We want the biaxial strain in the (0001) plane at which GaSe (P-6m2) has a maximum zone-centre phonon frequency without LO shift of 302 cm⁻¹, within 1 cm⁻¹. To find it, runs are made with PBE+D3(BJ) in GPAW 26.7.0. Runs are possible at 0, +1, +2 and +3 % and at no other settings.

The search starts at 0 %. The result there is 310 cm⁻¹.

With the first setting already at the limit of the range and its result too high, every remaining candidate lies on one side. Next in line is +1 %, with a result of 306 cm⁻¹.

From the last two runs, a linear estimate places the target near +2.0 %. The run at +2 %, the nearest available, yields 302 cm⁻¹.

The result falls within the tolerance, so no further runs are needed. In all, three runs were made.